## Finding the biaxial strain in the (001) plane that gives Mo (bcc) a target volume per atom

Target: a volume per atom of 15.79 Å³ ± 0.03 Å³ for Mo (bcc). The setting varied is biaxial strain in the (001) plane, and each run is an r2SCAN calculation in the unnamed code. The available settings are limited to -1.6, -0.8, 0, +0.8 and +1.6 %.

Starting at 0 %, the value obtained is 15.63 Å³. It is known that stretching a crystal usually gives it more volume. As the value at this point was too low, +1.6 % was chosen next and returned 15.97 Å³. Drawing a straight line through the last two results puts the target near +0.75 %. At +0.8 %, the nearest setting available, the value is 15.80 Å³. The result falls within the tolerance, which completes the search.